At what pressure does the density of Sb2PI (P3m1) reach 6.24 g/cm³, to within 0.04 g/cm³? This is answered with a series of PBE+D3(BJ) calculations in the unnamed code. No intermediate settings are available, as runs are limited to 0, 1.5, 3, 4.5 and 6 GPa.

The search begins with a run at 0 GPa. The result is 6.06 g/cm³. At this point the result is too low. It is known that pressure raises the density, so the search moves to 3 GPa, obtaining 6.45 g/cm³. A straight line through the last two runs reaches the target at about 1.4 GPa. The nearest available setting is 1.5 GPa, which gives 6.27 g/cm³. That is within the tolerance of the target value, and no further runs are needed.